# Selecting from crystals with the zinc-blende structure by lattice parameter a

Which of 8 crystals with the zinc-blende structure has a lattice parameter a of 5.94 Å, within 0.08 Å? We calculate the lattice parameter a one candidate at a time with PBE+D3(BJ) in the unnamed plane-wave code.

The candidates and their known mean atomic mass are as follows.

| candidate | mean atomic mass (u) |
|---|---|
| HgSe | 140 |
| HgS | 116 |
| NaCl | 29 |
| PbSe | 143 |
| LiF | 13 |
| BP | 21 |
| CuI | 95 |
| HgTe | 164 |

We are guided by a trend from earlier results for crystals with the zinc-blende structure: a higher mean atomic mass mostly comes with a larger lattice parameter a.

BP comes first, and its lattice parameter a is 4.51 Å. The result is below the target. Next is CuI, with a higher mean atomic mass of 95 u, giving 5.97 Å. With this result the crystal meets the target of 5.94 Å, and we stop after two runs.